The question is which of 12 crystals of two elements has a density of 5.13 g/cm³, within 0.40 g/cm³. We calculate the density with CHGNet 0.3.0 in the chgnet package, one candidate at a time.

To guide the choice, the table gives the mean atomic mass of every candidate, which we already have.

<table>
<tr><th>candidate</th><th>mean atomic mass (u)</th></tr>
<tr><td>Mg3Cd (Cu3Au type)</td><td>46.3</td></tr>
<tr><td>Pd2Si (P-62m)</td><td>80.3</td></tr>
<tr><td>SiO2 (P3_221)</td><td>20.0</td></tr>
<tr><td>CaPd5 (P6/mmm)</td><td>95.4</td></tr>
<tr><td>TiW (Cmmm)</td><td>115.9</td></tr>
<tr><td>Ge9Sn (Imm2)</td><td>77.2</td></tr>
<tr><td>Al2S3 (R-3)</td><td>30.0</td></tr>
<tr><td>TaPd3 (I4/mmm)</td><td>125.1</td></tr>
<tr><td>Al2Te3 (R-3c)</td><td>87.4</td></tr>
<tr><td>WP2 (C2/m)</td><td>81.9</td></tr>
<tr><td>IrRu4 (P-3m1)</td><td>119.3</td></tr>
<tr><td>PbTe (NiAs type)</td><td>167.4</td></tr>
</table>

Within crystals of two elements, earlier results link a higher mean atomic mass to a higher density in most cases. This relation shapes the choice of candidates.

We started with Al2S3, which gives 2.82 g/cm³. Too low. We therefore moved to a higher mean atomic mass and took Ge9Sn, with 77.2 u. It yields 5.12 g/cm³. This crystal meets the target within the tolerance, so no further candidates were needed after two runs.